Finding the thickness of a film with (111) faces that gives BaCl2 (fluorite) a chosen minimum direct gap

Using PBE0@PBE in GPAW 26.7.0, we look for the thickness of a film with (111) faces at which the minimum direct gap of BaCl2 (fluorite) equals 7.461 eV to within 0.008 eV. We took the structures as relaxed with PBE and did not relax them again. The choice is limited to 4.3, 8.5, 12.8 and 17.1 Å. Runs at other settings are not possible.

Our starting point is 17.1 Å, which gives 7.487 eV. Because the first run already sat at the end of the range and came out too high, every remaining setting lies on one side of it. We therefore continued with 12.8 Å and obtained 7.466 eV. This is within the tolerance, so the search ends here.